# Adjusting shear strain between [100] and [010] to reach a target mean nearest-neighbour distance in Nb2MnCrP2 (Pmn2_1)

At which shear strain between [100] and [010] does the mean nearest-neighbour distance of Nb2MnCrP2 (Pmn2_1) reach 2.3752 Å, within 0.0010 Å? We answer this with calculations using PBEsol in VASP. Only the following settings can be used in a run: 0, +1.5, +3 and +4.5 %.

We start at 0 %. The result is 2.3833 Å. The result of the first run, made at the edge of the range of settings, was above the target. This leaves settings on one side only. Of these, +3 % is run next, with the result 2.3656 Å. The linear estimate from the last two runs is about +1.4 %. At +1.5 %, the nearest available setting, the result is 2.3746 Å. No further runs are needed, because this value is within the tolerance. In total, the search took three runs.